At which biaxial strain in the (0001) plane does NaNO3 (R-3c) have a minimum optical phonon frequency of 71.4 cm⁻¹, within 0.7 cm⁻¹? To find out, we run PBEsol calculations in VASP at several settings. Here the available settings are -2.4, -1.2, 0, +1.2 and +2.4 %, and results exist for no others.

A first calculation at 0 % yields 68.0 cm⁻¹.

The result falls short of the target, and one run cannot tell us which way to go. A second run at -1.2 % gives 63.0 cm⁻¹.

A straight line through the last two runs reaches the target at about +0.8 %. The nearest available setting is +1.2 %, which gives 70.0 cm⁻¹.

The last step went the right way but not far enough, so the next run is at +2.4 %, further on. It gives 71.8 cm⁻¹.

With this result inside the tolerance, the search is finished.

Interpolating between the runs, we estimate that a value of exactly 71.4 cm⁻¹ would lie at about +2.13 %.